My aim was to find the strain along [11-20] under uniaxial stress for which the transverse strain of SiGe (P-6m2) comes to 0.4 % with an accuracy of 0.1 %. I did this with Tersoff in LAMMPS. I could only run the calculations at -2, -1, +1 and +2 %.

For a starting point I chose +1 %. This gave -0.2 %.

Because a crystal that is stretched in one direction usually shrinks across it, and my value was too low, I tried -2 % next and obtained 0.5 %.

That is close enough to the target of 0.4 %, and the search ended after two runs.

Between the runs, the value should pass exactly 0.4 % at about -1.57 %, according to an interpolation.